Which of 13 crystals that contain arsenic has a minimum direct gap of 2.929 eV, within 0.080 eV? The minimum direct gap is calculated with B3LYP in PySCF, one candidate at a time. All structures used here had first been relaxed with PBEsol.

The candidates are listed below together with their known mean atomic masses.

| candidate | structure | mean atomic mass (u) |
|---|---|---|
| CaZn2As2 | P-3m1 | 64 |
| AlGaIn2As4 | P-42m | 78 |
| Ga2AsP | P-4m2 | 61 |
| GaAs | wurtzite | 72 |
| AlAs | zinc blende | 51 |
| In2AsP | P-4m2 | 84 |
| Al4Sb2AsP | Pmm2 | 57 |
| AlIn3As4 | I-42m | 84 |
| Al4As3P | P-43m | 45 |
| Al2AsP | P-4m2 | 40 |
| Ga2InAs3 | P3m1 | 80 |
| Al3SbAsP | P3m1 | 51 |
| Ga3SbAsP | P3m1 | 73 |

Since earlier results for crystals that contain arsenic show that those with a higher mean atomic mass mostly have a smaller minimum direct gap, the mean atomic mass of each candidate offered a guide to where its minimum direct gap would lie.

The first candidate is Al4Sb2AsP, and its minimum direct gap comes out as 1.932 eV. With the value too low, a candidate with a lower mean atomic mass follows. Al2AsP, whose mean atomic mass is 40 u, gives 2.929 eV. This is the crystal sought, since its result meets the target of 2.929 eV.